Finding a target mean nearest-neighbour distance within crystals that contain magnesium

Which of 10 crystals that contain magnesium has a mean nearest-neighbour distance of 2.630 Å, within 0.040 Å? Candidates are calculated one by one with PET-MAD-S 1.6 in UPET.

For all candidates, the mean atomic mass is available beforehand:

```
candidate	structure	mean atomic mass (u)
MgSiN2	I-42d	20
MgZn3Hg2Se6	P1	91
Mg3Hg2Te5	I-4m2	111
MgWO4	I4_1/amd	45
SrMgSe2	R-3m	67
Mg6Te4SeS	C2/m	64
MgCdF4	P4/mmm	35
MgF2	rutile	21
MgCdTeS	Cm	74
Sr2MgWO6	P4/mbm	48
```

The choice rests on earlier results for crystals that contain magnesium. There, the mean nearest-neighbour distance is mostly larger where the mean atomic mass is higher.

First up: Sr2MgWO6. Result: 2.049 Å. Below target, so MgZn3Hg2Se6 is chosen for its higher mean atomic mass of 91 u. It yields 2.500 Å. A straight line through the last two results puts the target at a mean atomic mass of about 103 u. Closest among those left is Mg3Hg2Te5 (111 u), which gives 2.808 Å. No match was found. Given the rule that guided the search and the values found so far, the mean atomic mass of the wanted crystal should fall between 91 u and 111 u. Every untried candidate lies outside that range. The nearest value came from MgZn3Hg2Se6, at 2.500 Å.